# Finding the strain along [111] under uniaxial stress that gives ZrCu (CsCl type) a chosen mean nearest-neighbour distance

Calculations with PBEsol, run in VASP, can tell us at which strain along [111] under uniaxial stress the mean nearest-neighbour distance of ZrCu (CsCl type) comes to 2.7710 Å, within a tolerance of 0.0010 Å. The calculations can only be carried out at a fixed set of settings, namely 0, +1.5, +3 and +4.5 %.

A first calculation at 0 % yields 2.7944 Å. The first run already used a setting at one end of the available range, and its result came out too high. That leaves only settings on one side to try, so the next run uses +1.5 %. It gives 2.7865 Å. The last two points, joined by a straight line, suggest about +4.4 %. So the next run is at +4.5 %, the nearest setting, with a result of 2.7717 Å. The target of 2.7710 Å has now been reached closely enough, and the search finishes after three runs.